### Searching among films that contain aluminium for a chosen surface energy

The aim of this search is to find which of 10 films that contain aluminium has a surface energy of 1.6 J/m², within 0.1 J/m². The surface energy is calculated with PET-MAD-S 1.6+D3(BJ) in UPET for one candidate at a time.

The following table collects the mean nearest-neighbour distance of every candidate, taken from earlier calculations.

```
candidate           crystal structure    film  mean nearest-neighbour distance (Å)
Al2In2As3P(010)                    Cm   8.2 Å                                 2.44
AlBiO3(001)                      C2/m  13.5 Å                                 1.97
AlGaInAs3(11-20)                 P3m1   4.2 Å                                 2.43
Al5SbAs3P(11-20)                  R3m   8.2 Å                                 2.42
Y2ScAlN4(010)                    C2/m   8.1 Å                                 2.09
BaAl2Te4(100)                    I422  12.7 Å                                 2.76
Al2Ga2InAs5(11-20)                R3m   8.2 Å                                 2.45
GaAlP2(11-20)                    P3m1   3.8 Å                                 2.29
AlGa4P5(11-20)                    R3m   7.7 Å                                 2.33
Al2BAsP2(100)                   I-4m2   9.1 Å                                 2.19
```

Among films that contain aluminium, earlier results show that those with a larger mean nearest-neighbour distance mostly have a lower surface energy. This trend guided the choice of candidates.

Starting with Y2ScAlN4(010), the calculated surface energy is 2.6 J/m².

With the result too high, Al2Ga2InAs5(11-20) is chosen next for its larger mean nearest-neighbour distance of 2.45 Å. It gives 0.8 J/m².

A linear estimate from the two most recent results places the target near a mean nearest-neighbour distance of 2.29 Å. Among the crystals left, GaAlP2(11-20), with 2.29 Å, is closest and yields 0.9 J/m².

As this is below the target, the next candidate is Al2BAsP2(100), whose mean nearest-neighbour distance of 2.19 Å is smaller. Its calculation yields 1.0 J/m².

At this point the search comes to an end without a match. Taken together, the results so far and the rule that guided the search place the wanted crystal at a mean nearest-neighbour distance between 2.09 Å and 2.19 Å, yet none of the candidates not yet tried falls in that interval. The closest result was that of Al2BAsP2(100), at 1.0 J/m².